This part of the data set records a search for the biaxial strain in the (010) plane that brings the electronic permittivity of SnO (Pmn2_1) to 7.327, to within 0.010, using calculations with PBE+D3(BJ) in VASP 6.6.1. Calculations in this data set can be run only at -0.5, 0, +0.5 and +1 %, and no intermediate settings are available.

The initial run is made at 0 % and gives 7.470. Being too high, this first value calls for a second run to find the direction. At +1 % the result is 7.322. As this lies within the tolerance of the target, the search ended at this point.